At which pressure does SnSiO4 (F-43m) reach a volume per atom of 22.101 Å³, within 0.020 Å³? I worked this out with PBEsol calculations in GPAW. Keep in mind that the calculations can only be done at 0, 0.5, 1, 1.5 and 2 GPa.

First I tried 0 GPa and got 22.483 Å³.

With the current value too high, and given that pressure lowers the volume per atom, the sensible next step was 1 GPa. It produced 22.283 Å³.

Going by a straight line through the last two points, about 1.91 GPa should hit the target. The nearest setting, 2 GPa, gave 22.093 Å³.

Since that falls inside the tolerance, no further runs were needed. In total it took three runs.

For reference, here are all of these runs in a table, in the order they were done.

```
pressure (GPa)	volume per atom (Å³)
0	22.483
1	22.283
2	22.093
```